Which of 10 bismuth-doped crystals that contain sulfur has a maximum gap near the Fermi level of 0.960 eV, within 0.060 eV? We calculate the maximum gap near the Fermi level one candidate at a time with r2SCAN in the unnamed plane-wave code. For each candidate, the distance to the site's neighbours is known from earlier calculations:

```json
[
  {"candidate": "Y4Te4SeS", "crystal structure": "Imm2", "defect": "Bi-doped, cell of 30 atoms", "mean distance to neighbours (Å)": 3.203},
  {"candidate": "KAuS", "crystal structure": "Cmcm", "defect": "Bi-doped, cell of 24 atoms", "mean distance to neighbours (Å)": 2.655},
  {"candidate": "Sn4Se7S", "crystal structure": "–", "defect": "Bi-doped, sheet, cell of 36 atoms", "mean distance to neighbours (Å)": 2.999},
  {"candidate": "HfSn3S8", "crystal structure": "R-3m", "defect": "Bi-doped, cell of 48 atoms", "mean distance to neighbours (Å)": 2.593},
  {"candidate": "Ag2GeS3", "crystal structure": "Cmc2_1", "defect": "Bi-doped, cell of 36 atoms", "mean distance to neighbours (Å)": 2.649},
  {"candidate": "Sn2PbSe2S", "crystal structure": "P3m1", "defect": "Bi-doped, cell of 24 atoms", "mean distance to neighbours (Å)": 2.949},
  {"candidate": "Ag2SO3", "crystal structure": "P2_1/c", "defect": "Bi-doped, cell of 48 atoms", "mean distance to neighbours (Å)": 2.064},
  {"candidate": "Mg4ZnHgSe2S4", "crystal structure": "Cm", "defect": "Bi-doped, cell of 24 atoms", "mean distance to neighbours (Å)": 2.753},
  {"candidate": "BeS", "crystal structure": "zinc blende", "defect": "Bi-doped, cell of 54 atoms", "mean distance to neighbours (Å)": 2.390},
  {"candidate": "Hf2TiSe4S2", "crystal structure": "–", "defect": "Bi-doped, sheet, cell of 27 atoms", "mean distance to neighbours (Å)": 3.072}
]
```

In bismuth-doped crystals that contain sulfur, a smaller maximum gap near the Fermi level mostly goes with a larger distance to the site's neighbours, according to earlier results. This guides the search.

1. For Bi-doped Ag2SO3, the first candidate, the maximum gap near the Fermi level is 2.103 eV.
2. The value is above the target. We move to a larger distance to the site's neighbours and try Bi-doped Ag2GeS3 (2.649 Å), which gives 0.969 eV.

The result meets the target of 0.960 eV, so this is our crystal.